Finding the strain along [001] under uniaxial stress that gives ZrTi3N4 (Pm-3m) a chosen density

Our goal: tune the strain along [001] under uniaxial stress until the density of ZrTi3N4 (Pm-3m) comes to 5.739 g/cm³, to within 0.007 g/cm³. Each run is a MACE-MPA-0 calculation done in MACE. The settings we can run are -2, -1, 0, +1 and +2 %, and those are the only ones available to us.

At +1 %, our first calculation comes out at 5.772 g/cm³. The value so far is too high. We know that stretching a crystal usually lowers its density, so the next setting should be on the side this points to. That is +2 %, and it gives 5.737 g/cm³. That falls within the tolerance, so we are done.